## Tuning the maximum zone-centre phonon frequency without LO shift of AlAs (zinc blende) by biaxial strain in the (001) plane

This search concerns AlAs (zinc blende): which biaxial strain in the (001) plane gives a maximum zone-centre phonon frequency without LO shift of 375.34 cm⁻¹, within 0.90 cm⁻¹? Each run is an r2SCAN calculation in GPAW 26.7.0. We can only run the calculations at -3, -2, -1 and 0 %.

The first run, at 0 %, gives 357.95 cm⁻¹. The value from the first run, made at the extreme setting, is too low. With only one direction left, we take -2 % next. The result is 369.50 cm⁻¹. A linear estimate based on the last two runs gives -3.0 %. Next is -3 %, the closest available setting, with a result of 375.51 cm⁻¹. This is within the tolerance, so the search ends here.